### BN (wurtzite): finding the biaxial strain in the (10-10) plane that gives the wanted density

The question here is which biaxial strain in the (10-10) plane gives BN (wurtzite) a density of 3.381 g/cm³, within 0.010 g/cm³. I calculated it with PBEsol in Quantum ESPRESSO. I have -2, -1, 0, +1 and +2 % to choose from when setting up runs, and nothing in between.

Starting at 0 %, I get 3.502 g/cm³. The result so far is too high. Since stretching a crystal usually lowers its density, I moved to +1 %, which gives 3.440 g/cm³. A straight line through the last two runs reaches the target at about +2.0 %. The nearest setting available is +2 %, which gives 3.379 g/cm³. This lies within the tolerance, which ends the search after three runs.